### Finding the pressure that gives Sc2TaNbO8 (Pnc2) a chosen volume per atom

The aim is to find the pressure at which Sc2TaNbO8 (Pnc2) has a volume per atom of 11.22 Å³, to within 0.04 Å³. Each trial setting is calculated with MACE-MPA-0 using MACE 0.3.16. Runs are available at 0, 4, 8, 12 and 16 GPa and at no other settings.

At 0 GPa, the starting point, the calculation yields 11.89 Å³. The value obtained so far is too high. Since pressure lowers the volume per atom, the next run uses 8 GPa, which gives 11.43 Å³. Fitting a straight line through the last two runs, we expect the target near 11.7 GPa. The closest setting available is 12 GPa, and there the result is 11.23 Å³. This is within the tolerance, so the search is complete.